Calculations with PBEsol in VASP 6.6.1 are used to find the biaxial strain in the (0001) plane at which BaRuO3 (P6_3/mmc) has a volume per atom of 13.9 Å³, to within 0.1 Å³. The choice is limited to -1.5, 0, +1.5 and +3 %, because runs were possible only at these settings.

A first run at +1.5 % results in 13.6 Å³.

Up to this point the value was too low. It is known that stretching a crystal usually gives it more volume, so the search moved to +3 % and obtained 13.9 Å³. This is within the tolerance, so the search ended after two runs.